# Determination of the strain along [0001] under uniaxial stress at which YAl3O6 (R3) attains a specified band gap

This record addresses the following question: at which strain along [0001] under uniaxial stress does the band gap of YAl3O6 (R3) reach 5.016 eV, within 0.020 eV? The answer is determined by calculations with TPSS in VASP 6.6.1. The crystal structures were relaxed beforehand with LDA. Calculations are available only at the following settings: -3.6, -2.4, -1.2 and 0 %.

The run at 0 %, the first of the series, gives 5.377 eV.

A value that is too high at the outermost setting leaves only one direction open. This was the outcome of the first run, and the search continued with −2.4 %, which gave 5.146 eV.

On a straight line through the last two results, the target lies at approximately −3.8 %. At −3.6 %, the closest available setting, the value is 5.019 eV.

With this result the target of 5.016 eV is met within the tolerance, and the search ends.